Finding the strain along [001] under uniaxial stress at which CdF2 (fluorite) reaches a target density

We look for the strain along [001] under uniaxial stress at which CdF2 (fluorite) has a density of 6.10 g/cm³. A difference of 0.01 g/cm³ is allowed. The runs use PBE in VASP. Only a fixed set of settings can be used. These are -3, -2, -1 and 0 %.

Our first calculation is at -3 %. It yields 6.13 g/cm³. So far the result is too high. Because stretching a crystal usually lowers its density, the next setting is -2 %. It gives 6.10 g/cm³. This meets the target. The search is over after two runs.